Which of the crystals that contain aluminium reaches the target band gap

Among 12 crystals that contain aluminium, we look for a band gap of 1.5 eV, within 0.2 eV, and run HSE06@PBE in GPAW on one candidate at a time. The structures come from a prior relaxation with PBE.

For every candidate, we know the mean atomic mass in advance, as the table shows.

| candidate | mean atomic mass (u) |
|---|---|
| LaAl2BiO6 (P-3m1) | 49.8 |
| AlGaAg2S4 (I-4) | 55.1 |
| ZnAl2O4 (spinel) | 26.2 |
| Al5InN6 (P31m) | 27.8 |
| Al5GaN6 (P3m1) | 24.1 |
| AlGa2N3 (P6_3mc) | 34.7 |
| CaAl4PbS8 (P422) | 43.7 |
| Al2TeO6 (Cmmm) | 30.8 |
| AlGaIn2AsP3 (Cm) | 61.8 |
| Al3NO3 (R-3m) | 20.4 |
| CaAlGa3O7 (P1) | 32.4 |
| AlIn2AsP2 (Cm) | 65.6 |

Earlier results for crystals that contain aluminium show that those with a higher mean atomic mass mostly have a smaller band gap. This guides the choice of candidates.

Al5InN6 comes first and gives 4.2 eV.

The result exceeds the target. We therefore pick AlGaIn2AsP3, whose mean atomic mass is higher at 61.8 u, and obtain 1.5 eV.

That matches the target of 1.5 eV, and the search stops after two runs.